We look for the share of Ga replaced by Al that brings the transverse speed of sound of GaSb (zinc blende) to 2.450 km/s, within 0.010 km/s, using PET-OMat-S calculations in UPET. Only the settings 0, 25, 50, 75 and 100 % are available for calculation.

A first calculation at 0 % yields 2.382 km/s. No setting lies past the first one, and that first run gives a value that is too low. The search therefore turns to the remaining side and tries 25 %, which produces 2.456 km/s.

This result lies close enough to the target of 2.450 km/s, and the search ends after two runs. Between the runs, an interpolation puts the exact target of 2.450 km/s at about 23.0 %.